## Finding the biaxial strain in the (0001) plane that gives GaInSeS (P-6m2) a target strain normal to the plane

At which biaxial strain in the (0001) plane does the strain normal to the plane of GaInSeS (P-6m2) come to -1.4 %, within 0.1 %? We answer this with calculations using PBE+D3(BJ) in SIESTA. Runs are possible only at -2, -1, +1 and +2 %, and the search therefore stays within this set.

The first run, at +1 %, gives -0.8 %. The current value is too high. Since a crystal that is stretched in a plane usually gets thinner across it, the search moves to +2 %, which gives -1.4 %. That meets the tolerance, so no further run is needed.